Using VASP with r2SCAN, the minimum direct gap is calculated for candidates from 11 films that contain gallium, one at a time, until one reaches 1.780 eV within 0.040 eV.

Earlier calculations give the following values of mean nearest-neighbour distance for the candidates.

| candidate | crystal structure | film | mean nearest-neighbour distance (Å) |
|---|---|---|---|
| ScGaN2(11-20) | P3m1 | 8.4 Å | 1.9489 |
| Al3Ga2P5(010) | Cm | 7.7 Å | 2.3277 |
| Ga4Sb3As(010) | Cm | 10.6 Å | 2.5434 |
| GaInSb2(11-20) | R3m | 9.1 Å | 2.6971 |
| GaAs(110) | zinc blende | 8.0 Å | 2.4339 |
| Al2GaInSb4(010) | Cm | 4.4 Å | 2.6402 |
| AlGa2InP4(010) | Cm | 3.9 Å | 2.3095 |
| AlGa2Sb2As(11-20) | P3m1 | 4.2 Å | 2.5072 |
| GaIn2Sb3(100) | Imm2 | 4.5 Å | 2.6817 |
| Al4GaAs5(010) | Cm | 8.0 Å | 2.4305 |
| GaIn2AsP2(010) | Imm2 | 18.4 Å | 2.4435 |

Earlier results for films that contain gallium show that those with a larger mean nearest-neighbour distance mostly have a smaller minimum direct gap, and this guides the choice of candidates.

GaAs(110) is taken first, and its minimum direct gap is 1.653 eV. The value falls short of the target, so the next candidate should have a smaller mean nearest-neighbour distance. Al3Ga2P5(010), at 2.3277 Å, gives 1.850 eV. Since the result is above the target, Al4GaAs5(010) is chosen next for its larger mean nearest-neighbour distance of 2.4305 Å. Its result is 1.759 eV. The result is within tolerance of the target, which identifies this as the crystal sought.